Here the task is to find the biaxial strain in the (0001) plane that brings the strain normal to the plane of GePbB2O6 (R-3) to -1.879 %, with a tolerance of 0.400 %. The runs are done with PBE in CP2K. The runs I have available cover -3, -1.5, +1.5 and +3 % and nothing in between.

At +3 % I obtain -3.418 %. The value so far is too low. Since a crystal that is stretched in a plane usually gets thinner across it, I move to -1.5 %, which gives 1.820 %.

Drawing a straight line through the last two results, I expect the target near +1.7 %. I take the closest available setting, +1.5 %, and get -1.747 %. This is close enough to the target of -1.879 %, and the search ends after three runs.

I collect every run from the steps above in the following table, in the order in which they were made.

| strain (%) | normal strain (%) |
|---|---|
| 3 | -3.418 |
| -1.5 | 1.820 |
| 1.5 | -1.747 |